At which strain along [001] under uniaxial stress does the volume per atom of Li2O (antifluorite) reach 8.273 Å³, within 0.005 Å³? We answer this with rigid-ion Morse calculations in LAMMPS 22 Jul 2025. Only the settings 0, +1.5, +3 and +4.5 % can be computed, and the search is restricted to them.

Starting from 0 %, the calculation returns 8.235 Å³. The current result is too low, and stretching a crystal usually gives it more volume. The search accordingly continues with +1.5 % and obtains 8.271 Å³. This is within the tolerance, so the search stops here.